We look for an effective hole mass of 1.16 mₑ, to within 0.09 mₑ, among 10 crystals that contain chlorine, calculating the candidates one by one with r2SCAN in VASP. Before these calculations, the structures were relaxed with a different method, PBEsol.

From earlier calculations, the band gap of each candidate is already known, and the table below lists these values.

```
candidate            band gap (eV)
SnPbSb2Cl2O4 (Amm2)           2.03
Cs2Sn2Br3Cl3 (P4mm)           0.93
LiClO3 (Pnma)                 5.36
Cs2Sn2I3Cl3 (P-4m2)           0.43
CsSnIBrCl (Pmmm)              1.61
NaAgCl2 (P4/mmm)              1.88
Cs4ClF3 (Pm-3m)               5.67
AlCuCl4 (P-42c)               3.12
Cs3Sb2Cl9 (P321)              2.45
CsSnI2Cl (Pmmm)               1.83
```

Among crystals that contain chlorine, a larger band gap has mostly gone together with a larger effective hole mass in earlier results. This helps us decide which candidate to try.

For the first candidate, Cs2Sn2I3Cl3, the calculation gives 0.04 mₑ.

To bring the result up, we choose Cs3Sb2Cl9, whose band gap is larger at 2.45 eV. The calculation gives 0.86 mₑ.

From the last two results, a straight line reaches the target at a band gap of about 3.19 eV. We take AlCuCl4 (3.12 eV), the nearest remaining candidate, and get 2.82 mₑ.

After three runs, the search stops without finding the crystal. The rule behind the search places its band gap between 2.45 eV and 3.12 eV, and no candidate left untried has a value there. The nearest we came was Cs3Sb2Cl9, with 0.86 mₑ.